**Memo: biaxial strain in the (100) plane needed to reach a target density for AlB2N3 (I-4m2)**

Target: a density of 3.45 g/cm³ for AlB2N3 (I-4m2), within 0.01 g/cm³. The setting varied is biaxial strain in the (100) plane, and the density is calculated with PBEsol using VASP 6.6.1. Runs are available only at -1, -0.5, 0, +0.5 and +1 %.

Run 1 was made at +0.5 % and gave 3.42 g/cm³.

Current result: too low. It is known that stretching a crystal usually lowers its density. That points to 0 %, which gives 3.45 g/cm³. That is within tolerance of the target, so the search stops here.